Setting the Debye temperature of CdSe (zinc blende) by adjusting the share of Se replaced by S

The question here is at which share of Se replaced by S the Debye temperature of CdSe (zinc blende) reaches 218.44 K, to within 2.00 K. We answer it with PBEsol calculations in VASP. Any answer must be taken from the settings that can actually be run, which are 0, 25, 50, 75 and 100 %.

We start at 75 %, which gives 209.47 K. The value is too low, but one run alone does not tell us which way to move. A second run at 25 % gives 188.55 K. On a straight line through the two most recent points, the target would be met at about 96 %. The closest available setting, 100 %, gives 218.32 K. That is within the tolerance, and the search is complete.